We wanted to find the biaxial strain in the (0001) plane at which SiO2 (P6_222) had an in-plane stress of -2.1 GPa, give or take 0.4 GPa. For that we ran PBEsol in VASP. Only the settings -3, -1.5, +1.5 and +3 % are admissible for the calculations.

We started at -3 % and got -4.2 GPa.

At this point the value was too low. We knew that more stretching needs more tensile stress, so we moved to -1.5 %, which gave -2.1 GPa.

This was close enough to -2.1 GPa, so no further runs were needed.